Target: a lattice parameter a of 3.91 Å for InS (single layer), within 0.02 Å. The share of S replaced by Te is varied, and each run is calculated with PET-OMAD-S in UPET 0.3.1. Runs can be made at 0, 25, 50, 75 and 100 % and at no other settings.

Starting at 25 %, the result is 3.98 Å.

The result exceeds the target, but one run cannot show the direction. A second run, at 0 %, yields 3.90 Å.

The result is within tolerance, which ends the search after two runs.